# Finding the strain along [0001] under uniaxial stress that gives LaInO3 (R-3c) a chosen density

We want to know at which strain along [0001] under uniaxial stress the density of LaInO3 (R-3c) reaches 7.16 g/cm³, within 0.01 g/cm³. We answer this with PBEsol calculations in Quantum ESPRESSO. Runs are available at -2, -1, 0, +1 and +2 % and at no other settings.

At 0 %, the starting point, the calculation yields 7.20 g/cm³.

The value obtained so far is too high. Since stretching a crystal usually lowers its density, the next run uses +1 %, which gives 7.16 g/cm³. The result is close enough to the target of 7.16 g/cm³, and no further runs are needed.